The aim is to find the biaxial strain in the (001) plane that brings the mean nearest-neighbour distance of Zr3GeO8 (I-42m) to 1.9248 Å, with a tolerance of 0.0010 Å. Runs were done with LDA in CP2K 2026.2. It should be kept in mind that calculations are possible at -0.8, 0, +0.8 and +1.6 % and at no other settings.

The initial run was done at -0.8 % and yields 1.9182 Å. The value so far is too low. Since stretching a crystal usually moves its atoms apart, the next run uses +0.8 %, which gives 1.9325 Å. The linear estimate based on the last two points is about -0.06 %. Since 0 % is the nearest setting that can be used, it was run next and yields 1.9254 Å. With this, the tolerance is satisfied and the search was stopped.